At which share of Ge replaced by Si does the volume per atom of ZnGeN2 (P2_1/c) come to 12.382 Å³, within a tolerance of 0.060 Å³? To answer this, a series of PBE calculations was run in the unnamed plane-wave code. Calculations are available only at 0, 25, 50, 75 and 100 %, so the answer can be given only in terms of these settings.

At 100 %, the initial run produces 11.132 Å³.

The opening run used a setting at the limit of the range, and its value turned out to be too low. This left only one side of the range open, so the search moved on to 75 %, where the value was 11.423 Å³.

This is closer to the target but still short of it, and the search therefore continues in the same direction at 50 %, which yields 11.726 Å³.

The change went the right way without going far enough, so a run further along, at 0 %, follows. It gives 12.368 Å³.

No further calculation is required, as this result already lies within the tolerance.